We want to find, among 9 crystals of three elements, one whose density is 17.72 g/cm³ to within 0.20 g/cm³. Each candidate is calculated in turn with PET-MAD-S 1.6 in UPET 0.3.1. The mean atomic mass is already known for every candidate and is listed below.

| candidate | structure | mean atomic mass (u) |
|---|---|---|
| InPt6P | P4/mmm | 165 |
| Sc5GaN6 | C2/m | 32 |
| InB5N6 | P31m | 21 |
| In4Ag3Bi | Pm | 124 |
| Mg3In3Ge2 | Pm | 70 |
| SrCuO2 | Cmcm | 46 |
| KIO3 | P2_1/m | 43 |
| CuAuO2 | R-3m | 73 |
| Hg4Te3S | P-4m2 | 152 |

Since earlier results for crystals of three elements show that those with a higher mean atomic mass mostly have a higher density, we let the mean atomic mass guide which candidate comes next.

A first calculation for CuAuO2 gives a density of 8.52 g/cm³.

Below target. A candidate with a higher mean atomic mass is taken: InPt6P, mean atomic mass = 165 u, giving 17.71 g/cm³.

For InPt6P we obtain 17.71 g/cm³, close enough to 17.72 g/cm³, and the search stops after two runs.